We look for the biaxial strain in the (0001) plane that brings the mean nearest-neighbour distance of Li2TaNbO6 (R3) to 1.967 Å, within 0.002 Å, using PBE calculations in VASP. Each candidate setting must come from this list: 0, +1.2, +2.4 and +3.6 %.

The search opens at 0 % with a result of 1.940 Å. So far the result is too low, and physics points the way: stretching a crystal usually moves its atoms apart. The search therefore tries +2.4 % and obtains 1.962 Å. That step helped but fell short, and the next run goes further, to +3.6 %, yielding 1.974 Å. The target of 1.967 Å lies between the results for +2.4 % and +3.6 %, two neighbouring settings, yet neither result falls within the tolerance. The closer one is +2.4 %, with 1.962 Å. A straight line between the two results reaches the target at about +2.9 %.

The following table collects each calculation from the text, in the sequence in which it ran.

| strain (%) | mean nearest-neighbour distance (Å) |
|---|---|
| 0 | 1.940 |
| 2.4 | 1.962 |
| 3.6 | 1.974 |